Data for crystals of space group C2/m that contain oxygen: locating a given band gap

Calculations with AM05 in Quantum ESPRESSO 7.5 are used to find, among 14 crystals of space group C2/m that contain oxygen, one whose band gap is 2.541 eV within 0.200 eV. Candidates are taken one at a time. Before these calculations, the crystal structures were relaxed with PBEsol.

Known values of mean atomic mass for the candidates are as follows.

```
candidate,mean atomic mass (u)
AgBiO2,87.2
Bi4PBrO4,101.1
MgSiO3,20.1
Ba2TaBiO6,76.1
MgGeO3,29.0
Al2Ga2GeO8,30.3
Na7LiO4,19.3
Sc2O3,27.6
LiCu7O4,43.0
Bi4PClO4,96.6
Zr2HfSiO8,43.1
LiAu7O4,120.8
GaInO3,46.5
HfO2,70.2
```

The choice is guided by earlier results for crystals of space group C2/m that contain oxygen: within that group, those with a higher mean atomic mass mostly show a smaller band gap.

The first calculation, for MgSiO3, yields 4.554 eV. Since the result exceeds the target, Ba2TaBiO6 is chosen next for its higher mean atomic mass of 76.1 u. Its value is 2.381 eV. Being within the tolerance, this crystal satisfies the search, and no further candidates are examined.